Matching a set shear modulus within crystals of space group P321 that contain nitrogen

The aim is to find, among 9 crystals of space group P321 that contain nitrogen, one with a shear modulus of 67.2 GPa, within 2.0 GPa. Candidates are calculated one by one with MACE-MPA-0 in MACE.

Candidates and their mean nearest-neighbour distance, from prior calculations:

| candidate | mean nearest-neighbour distance (Å) |
|---|---|
| TaNbN2 | 2.07 |
| NbMoN2 | 2.04 |
| Ta5W5N12 | 2.08 |
| NbVN2 | 2.00 |
| TiNbN2 | 2.05 |
| Co3Ni3N2 | 1.86 |
| Ta5Nb5N12 | 2.14 |
| Ta5V5N12 | 2.05 |
| Ta5Cr5N12 | 2.05 |

Earlier results for crystals of space group P321 that contain nitrogen show that those with a larger mean nearest-neighbour distance mostly have a higher shear modulus. This guides the choice. For TiNbN2, the first candidate, the shear modulus comes out as 107.1 GPa. Too high. The next choice is NbVN2, whose mean nearest-neighbour distance is smaller at 2.00 Å. It yields 79.5 GPa. To bring the value down, Co3Ni3N2 is taken next, with a smaller mean nearest-neighbour distance of 1.86 Å. It gives 65.3 GPa. The target of 67.2 GPa is met by Co3Ni3N2, at 65.3 GPa, after three runs.